**Searching crystals that contain palladium for a target mean nearest-neighbour distance**

We search 10 crystals that contain palladium for a mean nearest-neighbour distance of 2.665 Å, with a tolerance of 0.030 Å, calculating one candidate at a time with revPBE in GPAW 26.7.0. The table below lists the mean atomic mass of each candidate, which is already known.

\begin{tabular}{lrr}
\hline
candidate & structure & mean atomic mass (u) \\
\hline
PdPt2 & P-3m1 & 165.53 \\
Pd3Sn & Cu3Au type & 109.49 \\
AlPd & CsCl type & 66.70 \\
Ni2PdSn & F-43m & 85.63 \\
NaLiMg2Pd2H6 & P-3m1 & 24.79 \\
Ba2NaLiPd2H6 & P-3m1 & 43.62 \\
HfPdRuSi2 & I-4m2 & 88.43 \\
PdPtTe2 & P-3m1 & 139.18 \\
LuPd3 & Cu3Au type & 123.56 \\
TiPd3 & Cu3Au type & 91.78 \\
\hline
\end{tabular}

Previous work on crystals that contain palladium shows that a higher mean atomic mass mostly comes with a larger mean nearest-neighbour distance, which gives us a sensible order in which to try the candidates. For NaLiMg2Pd2H6, the first candidate, the calculated mean nearest-neighbour distance is 1.878 Å. Too low. A higher mean atomic mass should help, so LuPd3 is next, with a mean atomic mass of 123.56 u. It gives 2.914 Å. The last two results, joined by a straight line, point to a mean atomic mass near 99.82 u. We therefore try TiPd3 (91.78 u), the nearest remaining candidate, and obtain 2.791 Å. A straight line through the last two results puts the target at a mean atomic mass of about 59.22 u. Of the remaining candidates, AlPd comes nearest (66.70 u), and it gives 2.679 Å. The target of 2.665 Å is met within the tolerance, so this is the crystal we wanted.